### A crystal with a chosen formation energy among crystals that contain molybdenum

Here is how I searched the 11 crystals that contain molybdenum for one with a formation energy of -0.453 eV/atom, to within 0.030 eV/atom. Each formation energy was calculated separately with PBE+D3(BJ) in VASP 6.6.1. From earlier calculations, the mean nearest-neighbour distance of each candidate is already known, as the table below shows.

| candidate | structure | mean nearest-neighbour distance (Å) |
|---|---|---|
| TiReMo2S8 | Imm2 | 2.39 |
| Nb2Mo2TeSe7 | P3m1 | 2.58 |
| ReMo3S8 | P-6m2 | 2.40 |
| WMoTe3Se | Pm | 2.69 |
| Mo4TeSe4S3 | P3m1 | 2.48 |
| TiWMo2Te2Se6 | Cm | 2.56 |
| TaMoTe2S2 | Cm | 2.53 |
| Mo2TeS3 | P3m1 | 2.46 |
| Mo2SeS3 | Pmc2_1 | 2.42 |
| ReW2MoTe8 | Pm | 2.72 |
| WMoSe2S2 | Cm | 2.44 |

Among crystals that contain molybdenum, a larger mean nearest-neighbour distance has mostly gone with a higher formation energy in earlier results, which helped decide which candidate to try.

1. For Nb2Mo2TeSe7, the first one I calculated, the result was -0.700 eV/atom.
2. The value fell short, so I went on to ReW2MoTe8, whose mean nearest-neighbour distance of 2.72 Å is larger. It came out at -0.096 eV/atom.
3. From a straight line through the last two results I estimated a mean nearest-neighbour distance of about 2.64 Å, and WMoTe3Se, at 2.69 Å, was the closest one still untried. Its result was -0.222 eV/atom.

After three runs, the search has come up empty. Going by the results so far and the rule we used to pick candidates, the crystal we want should have a mean nearest-neighbour distance between 2.58 Å and 2.69 Å, but none of the untried candidates falls in that range. The closest we got was WMoTe3Se's, at -0.222 eV/atom.